### Finding the biaxial strain in the (0001) plane that gives AlN (wurtzite) a chosen band gap

Which biaxial strain in the (0001) plane gives AlN (wurtzite) a band gap of 4.30 eV, within 0.04 eV? Calculations with WC, carried out in Elk 10.4.9, settle this. Before these calculations, all structures had been relaxed with PBE. Runs can be carried out at -2, -1, 0, +1 and +2 %, and at no other setting.

The initial run is made at +1 % and gives 3.75 eV. This value is too low. One run does not show which way to move, so a second run is made at +2 %. It gives 3.56 eV. The last two runs define a straight line that meets the target at roughly -1.9 %. The setting -2 % lies closest to this. It gives 4.28 eV. This result is within the tolerance. No further run is needed.